Using BLYP in VASP, we calculate the density of 16 crystals that contain oxygen one by one until one reaches 4.3 g/cm³ within 0.2 g/cm³. For every candidate, we know the mean atomic mass in advance, as the table shows.

```
candidate	structure	mean atomic mass (u)
SrZr2PbO6	P4/mmm	57.33
Ba2TiSnO6	Pmm2	53.72
KHf2BiO6	Pmm2	70.11
BaSrMgWO6	F-43m	52.91
GeO2	rutile	34.88
Mg3Zn2CdO6	Pm	34.34
BaTaO3	cubic perovskite	73.26
TiSiO4	F-43m	23.32
Sr2Ti2P2OF2	I4/mmm	42.99
ScAlO3	Cc	23.99
Li2O	antifluorite	9.96
NaTaO3	R3c	50.39
Al4CN2O	I-42m	20.49
TaHO3	R-3c	45.99
SiO2	fluorite	20.03
HfSiO4	F-43m	45.10
```

Among crystals that contain oxygen, a higher mean atomic mass mostly goes with a higher density, according to earlier results. The search uses this to pick the next candidate. The first candidate is NaTaO3, and its density comes out as 6.7 g/cm³. The result exceeds the target. We therefore pick Mg3Zn2CdO6, whose mean atomic mass is lower at 34.34 u, and obtain 4.3 g/cm³. The calculation on Mg3Zn2CdO6 gives 4.3 g/cm³, which meets the target of 4.3 g/cm³. The search ends after two runs.